## Search over pressure for a chosen lattice parameter a of LiAg3H4F8 (R-3m)

Question: at which pressure does the lattice parameter a of LiAg3H4F8 (R-3m) reach 6.928 Å, within 0.020 Å? I answer it with PET-MAD-S 1.6 calculations in UPET. My calculations are restricted to 0, 1.5, 3 and 6 GPa, so the answer has to come from those runs.

The first setting I try is 0 GPa. Result: 7.115 Å.
Pressure usually shortens the lattice parameters. With the current value too high, that points me to 3 GPa, and the run there gives 6.915 Å.
Close enough to 6.928 Å. I stop the search after two runs.